Finding a target maximum zone-centre phonon frequency without LO shift among crystals of four elements

The task: among 13 crystals of four elements, find one with a maximum zone-centre phonon frequency without LO shift of 192.9 cm⁻¹, within 30.0 cm⁻¹. Each candidate is calculated in turn with MACE-MPA-0+D3(BJ) in MACE.

Earlier calculations give the mean nearest-neighbour distance of each candidate. The table lists them.

```
candidate           mean nearest-neighbour distance (Å)
SrTi2B2O7 (R32)                                    1.58
TiSnSeS3 (P3m1)                                    2.52
ZnCdTeSe (R3m)                                     2.61
LiMg2AlSe4 (I-42m)                                 2.46
Mg2TiSiO6 (Cm)                                     1.84
CsBaBr2Cl (P4/mmm)                                 3.31
MgZnSn2O6 (R3)                                     2.05
HfGe2SnO8 (I-4)                                    1.84
TiCd2SiO6 (Fm-3m)                                  1.96
HfPtSe2S2 (Pm)                                     2.48
LaSc2RuO6 (R3)                                     2.07
ScSb3Te2Se4 (R3m)                                  2.85
BaGeCO (P3m1)                                      2.12
```

Earlier results for crystals of four elements show a trend. Those with a larger mean nearest-neighbour distance mostly have a lower maximum zone-centre phonon frequency without LO shift. This guides the choice. The first candidate is TiCd2SiO6. Its maximum zone-centre phonon frequency without LO shift comes out at 869.0 cm⁻¹. Above target, so the search turns to a larger mean nearest-neighbour distance. ScSb3Te2Se4 has 2.85 Å and gives 253.6 cm⁻¹. Too high. We move to a larger mean nearest-neighbour distance and pick CsBaBr2Cl (3.31 Å). The result is 214.5 cm⁻¹. It meets the tolerance. This crystal is the answer, found after three runs.